Target: a density of 7.17 g/cm³ for TiMoN2 (P-3m1), within 0.01 g/cm³. I vary the strain along [1-100] under uniaxial stress and calculate with MACE-MPA-0, using MACE. I have no settings other than 0, +1, +2 and +3 % to work with.

I start at 0 %. It gives 7.20 g/cm³. So far the result is too high. I know that stretching a crystal usually lowers its density. That points to +2 %, and there I got 7.13 g/cm³. A straight line through the last two runs reaches the target at about +0.9 %. The nearest setting available is +1 %, which gives 7.16 g/cm³. This is close enough to 7.17 g/cm³. The search ends after three runs.